Screening crystals that contain osmium by transverse speed of sound

The aim is to find, among 8 crystals that contain osmium, one whose transverse speed of sound comes to 2.38 km/s, within 0.08 km/s. I ran PET-MAD-S 1.6 in UPET for one candidate at a time. Each candidate is listed below with its mean atomic mass, known in advance.

| candidate | structure | mean atomic mass (u) |
|---|---|---|
| OsS2 | Pa-3 | 85 |
| Al4RuOs | P2_1/c | 67 |
| LuYZnOs | F-43m | 130 |
| OsBiP | Pmn2_1 | 143 |
| LuYAuOs | F-43m | 163 |
| LaYMgOs | F-43m | 111 |
| OsSe2 | Pnnm | 116 |
| Li3Os4Si3 | C2/m | 87 |

In my earlier results for crystals that contain osmium, those with a higher mean atomic mass mostly have a lower transverse speed of sound. I used this to guide the choice, but only within crystals that contain osmium.

1. For the first candidate, LaYMgOs, I obtained 1.61 km/s.
2. The value lies below the target, so I went on to OsS2, whose mean atomic mass is lower (85 u). It gave 3.79 km/s.
3. Since the result was too high, the next candidate needed a higher mean atomic mass. I chose Li3Os4Si3, with 87 u, and got 2.67 km/s.

After three runs, I stopped the search without a match. Judging from the results so far and the rule that guided the search, the wanted crystal should have a mean atomic mass between 87 u and 111 u, but none of the untried candidates lies in that range. The closest result was that of Li3Os4Si3, at 2.67 km/s.